Target: density of V2Cd2O7 (C2/m) equal to 4.674 g/cm³ (tolerance 0.007 g/cm³). Varied: biaxial strain in the (001) plane. Method: PBE, GPAW. Calculations are available only at -3.6, -2.4, -1.2 and 0 %.

A first calculation at 0 % gives 4.532 g/cm³. -1.2 % is chosen next. The value so far is too low, and stretching a crystal usually lowers its density. The run with -1.2 % gives 4.579 g/cm³. The last two runs, joined by a straight line, give an estimate of -3.6 %. At -3.6 %, the nearest setting available, the result is 4.678 g/cm³. That lies within the tolerance, so no further runs are made.